### What biaxial strain in the (001) plane gives BPO4 (I-4) the band gap we want?

The aim is to find the biaxial strain in the (001) plane that gives BPO4 (I-4) a band gap of 7.334 eV, within 0.005 eV. This is worked out with a series of calculations using PBEsol in Quantum ESPRESSO. Only 0, +0.75, +1.5 and +2.25 % are available as settings for the runs.

A first calculation at +0.75 % yields 7.315 eV. That lies below the target. To see which way to go, a second run is made at +1.5 %, and it gives 7.292 eV. The last two runs, joined by a straight line, reach the target at roughly +0.13 %. So the next run is at 0 %, the nearest setting available, giving 7.335 eV. That is within the tolerance, so the search ends here after three runs.

For reference, here are all the runs, in the order they were carried out.

| strain (%) | band gap (eV) |
|---|---|
| 0.75 | 7.315 |
| 1.5 | 7.292 |
| 0 | 7.335 |